## Matching a desired maximum gap near the Fermi level within point defects in crystals that contain sulfur

From a pool of 11 point defects in crystals that contain sulfur, one candidate at a time is calculated with PBE+D3(BJ) in CP2K 2026.2, with the goal of finding a maximum gap near the Fermi level of 0.46 eV to within 0.06 eV. For each candidate, the distance to the site's neighbours is already available from earlier calculations and is reported below.

```
candidate,crystal structure,defect,mean distance to neighbours (Å)
NaS,Cmcm,"25% Ca, +1.5% biaxial strain in the (11-20) plane",2.90
Mg2SO,P4/mmm,"Cl-doped, +0.5% biaxial strain in the (001) plane, cell of 32 atoms",2.47
Zn4Se3S,Cm,8.33% As,2.41
Zn5CdS6,R3m,5% Al,2.29
SnS2,P6_3mc,6.25% Cl,2.78
CaLi2GeSO3,Cm,"Sb-doped, cell of 32 atoms",2.01
In2SeS,P-6m2,6.25% Cd,2.62
Sn3SeS5,P3m1,"Te-doped, cell of 36 atoms",2.87
Cu10Hg2Sb4S13,I-42m,"Ca-doped, cell of 29 atoms",2.72
Zn6SeS5,P3m1,"Al-doped, cell of 36 atoms",2.29
BiSb3Te5S,R3m,"As-doped, cell of 40 atoms",2.79
```

The choice of candidates is guided by the observation, from earlier results for point defects in crystals that contain sulfur, that a larger distance to the site's neighbours tends to coincide with a smaller maximum gap near the Fermi level.

We begin with Al-doped Zn6SeS5, for which the maximum gap near the Fermi level is 1.29 eV. With the value too high, a larger distance to the site's neighbours is sought, and In2SeS with 6.25% Cd (2.62 Å) is selected. It returns 0.42 eV. Agreement with 0.46 eV is achieved within the tolerance, identifying this crystal as the one sought.